Here we search for the share of Mg replaced by Zn that gives MgO (rock salt) a transverse speed of sound of 4.4 km/s, to within 0.1 km/s. The calculations are done with PET-OMAD-S, using UPET. It helps to know from the start that runs are possible only at 0, 25, 50, 75 and 100 % and at no setting in between.

We begin at 25 %. This first run gives 5.1 km/s. So far the value is too high. To learn which way to move, we need a second point, and we take it at 0 %. The result is 6.0 km/s. If we draw a straight line through the last two results, it meets the target at roughly 44 %. We take the closest available setting, 50 %, and get 4.4 km/s. This is within the tolerance, so we stop. In total the search needed three runs.